# Search over strain along a shortest lattice vector under uniaxial stress for a target work function of TaNbPdS6 (single layer)

The task is to find the strain along a shortest lattice vector under uniaxial stress at which the work function of TaNbPdS6 (single layer) reaches 5.80 eV, within 0.01 eV. This is determined by calculations with PBE in VASP. Only the settings 0, +1.5, +3 and +6 % can be run.

Run 1 at +3 % gives 5.71 eV. This is below the target. Since one run does not show which direction to take, a second run is made at +6 %. It gives 5.80 eV. The target is reached at +6 % (5.80 eV), after two runs.